# Control of lattice parameter c in ZrSiS (P4/nmm) by share of Zr replaced by Hf

The aim is to find the share of Zr replaced by Hf that brings the lattice parameter c of ZrSiS (P4/nmm) to 7.99 Å with a tolerance of 0.01 Å. Calculations are carried out at the PET-MAD-S 1.6+D3(BJ) level in UPET 0.3.1. Runs are available exclusively at 0, 25, 50, 75 and 100 %, and no intermediate settings were examined.

The first calculation, at 0 %, gives 8.07 Å. With the extreme setting yielding an excessive value in the first run, the remaining candidates all lie on a single side. The subsequent calculation at 50 % returns 8.02 Å.

From a linear estimate through the last two points, the target should lie at roughly 80 %. At 75 %, the closest available setting, we obtain 7.99 Å. As this matches 7.99 Å within the tolerance, the procedure is complete after three runs.